Problem: find the biaxial strain in the (001) plane for which the volume per atom of SrTl (CsCl type) is 34.12 Å³, within 0.07 Å³. Method: calculations with r2SCAN, carried out in GPAW. The available settings are -1.2, 0, +1.2 and +2.4 %, and no other values can be run.

At +2.4 %, the first calculation gives 34.53 Å³.

It is known that stretching a crystal usually gives it more volume. Since the value so far is too high, this points the search toward +1.2 %, and that setting gives 34.13 Å³. This is within the tolerance of the target, so the search ends here.